# Finding the share of Sr replaced by Ba that gives Sr2I2O (Ibam) the required maximum zone-centre vibration frequency

We want the share of Sr replaced by Ba at which Sr2I2O (Ibam) has a maximum zone-centre vibration frequency of 393.59 cm⁻¹, to within 2.00 cm⁻¹. The runs below use MACE-MPA-0 in MACE 0.3.16. Only the settings 25, 50, 75 and 100 % can be used here, so any value in between has to be judged from these runs.

We start at 100 %. This gives 376.10 cm⁻¹. We began at the edge of the range of settings, and the value fell short. The search can only continue on the remaining side, and the next candidate is 50 %, giving 406.00 cm⁻¹.

A straight line through the last two runs reaches the target at about 71 %. The nearest available setting is 75 %, which gives 393.08 cm⁻¹. This is acceptably close to the target of 393.59 cm⁻¹, so the search is complete.